Tuning the Fermi velocity of VAl (WC type) by biaxial strain in the (0001) plane

The aim is to find the biaxial strain in the (0001) plane that brings the Fermi velocity of VAl (WC type) to 3.50 ×10⁵ m/s, to within 0.01 ×10⁵ m/s. Each run is a calculation with PBE in Quantum ESPRESSO 7.5. Calculations are available only at -0.75, 0, +0.75 and +1.5 %.

At +1.5 %, the first calculation gives 3.44 ×10⁵ m/s. The search began at the end of the range of settings, where the result came out too low. This leaves settings on one side only. With +0.75 % the calculation gives 3.47 ×10⁵ m/s. The last two runs, joined by a straight line, point to about 0.00 %. The nearest setting on offer is 0 %. It gives 3.50 ×10⁵ m/s. The target is reached within the tolerance, and the search finishes here.